One at a time, 11 crystals of space group Cm are calculated with PBEsol in SIESTA until one has a formation energy of -0.54 eV/atom, within 0.08 eV/atom. The volume per atom of the candidates, taken from earlier calculations, is listed below.

```json
[
  {"candidate": "NiCuRu2", "volume per atom (Å³)": 12.254},
  {"candidate": "HfTiNb2Si8", "volume per atom (Å³)": 14.850},
  {"candidate": "AlGaIn4As6", "volume per atom (Å³)": 26.634},
  {"candidate": "TiNb5C5", "volume per atom (Å³)": 11.840},
  {"candidate": "Sc3InO6", "volume per atom (Å³)": 12.287},
  {"candidate": "HfTiV2Si8", "volume per atom (Å³)": 13.924},
  {"candidate": "Ge4SnS5", "volume per atom (Å³)": 20.740},
  {"candidate": "YSc3InN5", "volume per atom (Å³)": 12.160},
  {"candidate": "AlGa3O6", "volume per atom (Å³)": 10.435},
  {"candidate": "AlGaIn4P6", "volume per atom (Å³)": 23.917},
  {"candidate": "In2AsN", "volume per atom (Å³)": 21.344}
]
```

Among crystals of space group Cm, a larger volume per atom mostly goes with a higher formation energy, according to earlier results. The search uses this.

Calculated first, AlGaIn4P6 gives -0.27 eV/atom.

This is above the target. A candidate with a smaller volume per atom should help, and Ge4SnS5 has one, at 20.740 Å³. Its result is -0.39 eV/atom.

A linear estimate from the last two results points to a volume per atom of about 16.769 Å³. The nearest remaining candidate is HfTiNb2Si8, at 14.850 Å³, which gives -0.58 eV/atom.

Being close enough to -0.54 eV/atom, this crystal ends the search.